We want to find the strain along [100] under uniaxial stress at which GaInCu2O4 (P2/m) attains a density of 6.443 g/cm³, to within 0.005 g/cm³. This is done with a series of calculations using PET-MAD-S 1.6 in UPET. The calculations, however, can only be carried out at -3, -2, -1 and 0 %, and at no other settings.

The search opens with a run at −3 %, and the result is 6.471 g/cm³. The result up to this point is too high. It is known that stretching a crystal usually lowers its density, so the setting has to be shifted accordingly, and with −1 % the calculation gives 6.411 g/cm³. A linear estimate from the last two runs places the target at roughly −2.1 %, so the next run is at the nearest available setting, −2 %. It gives 6.441 g/cm³. Since this is within the tolerance, no further runs are needed, and the search ends after three runs.